## Finding the pressure that gives Li2CN2 (I4/mmm) a chosen lattice parameter a

For Li2CN2 (I4/mmm), we look for the pressure at which the lattice parameter a equals 3.48 Å within 0.01 Å. Each run uses PBEsol in VASP. The calculations cover only the settings 0, 3, 6 and 9 GPa.

A first calculation at 0 GPa returns 3.66 Å.

The value so far is too high. Since pressure usually shortens the lattice parameters, the next run moves to 3 GPa, which gives 3.56 Å.

Drawing a straight line through the last two results, we expect the target at about 5.4 GPa. The nearest setting we can use is 6 GPa, which yields 3.48 Å.

With this value inside the tolerance, the search stops. It takes three runs in all.